The question: which of 15 films with (11-20) faces has a surface energy of 3.68 J/m², within 0.10 J/m²? The surface energy is calculated with PET-OMAD-S in UPET, for one candidate at a time.

Below is the mean nearest-neighbour distance for each candidate. These values come from earlier calculations.

```
candidate          crystal structure    film  mean nearest-neighbour distance (Å)
Ba2ScTaS6(11-20)                 R-3  14.1 Å                                 2.51
AlIn2AsP2(11-20)                P3m1   8.3 Å                                 2.45
In3As2P(11-20)                  P3m1   4.3 Å                                 2.55
MoC(11-20)                   WC type   8.8 Å                                 2.11
HfTiSi2(11-20)                  R-3m   3.8 Å                                 2.48
ZnHgSeS(11-20)                  P3m1   4.0 Å                                 2.34
MgPb2(11-20)                   P-6m2   6.9 Å                                 3.07
Zn3CdHgS5(11-20)                 R3m   7.8 Å                                 2.33
TaWN2(11-20)                   P-6m2   7.2 Å                                 2.11
AlGa3SbAs3(11-20)               P3m1   6.2 Å                                 2.46
HgSe(11-20)                 wurtzite   4.3 Å                                 2.55
Si3SnC4(11-20)                   R3m   6.4 Å                                 1.85
Y2ScAlN4(11-20)                  R3m   8.2 Å                                 2.13
Al3AsN2(11-20)                  P3m1   4.9 Å                                 1.94
MoP(11-20)                   WC type   8.0 Å                                 2.40
```

We use a rule from earlier results for films with (11-20) faces. A larger mean nearest-neighbour distance usually comes with a lower surface energy. This guides the choice.

First up is MoP(11-20), with a result of 2.56 J/m².

Too low. The next candidate should have a smaller mean nearest-neighbour distance. We take MoC(11-20) (2.11 Å), which gives 3.61 J/m².

So this crystal is the one sought. We stop here.